The question here concerns ThO2 (fluorite): for what shear strain between [001] and [110] is its minimum optical phonon frequency equal to 263.14 cm⁻¹, within 1.00 cm⁻¹? I address it with PET-MAD-S 1.6, as implemented in UPET. The available data are limited to the settings 0, +1.8, +3.6 and +5.4 %.

The run at +3.6 %, with which I began, gives 255.05 cm⁻¹.

Being below the target, this result calls for a second run to establish the direction. At +1.8 % I obtain 262.75 cm⁻¹. With this result inside the tolerance, no further runs are needed. The search took two runs.